## Finding the biaxial strain in the (001) plane that gives Zn3Hg2Te5 (I-4m2) a chosen mean nearest-neighbour distance

Using rev-vdW-DF2 in VASP, we look for the biaxial strain in the (001) plane that gives Zn3Hg2Te5 (I-4m2) a mean nearest-neighbour distance of 2.711 Å, within 0.002 Å. For this question the available settings are -3, -1.5, 0, +1.5 and +3 %, and the answer must be drawn from among them.

A first calculation at 0 % yields 2.721 Å. It helps here to recall that stretching a crystal usually moves its atoms apart. The value obtained so far is too high, so the next run uses -1.5 %, on the side this indicates, and yields 2.710 Å. The target of 2.711 Å is thus met within the tolerance, and the search ends. Between the runs, interpolation puts the point where the value is exactly 2.711 Å at about -1.36 %.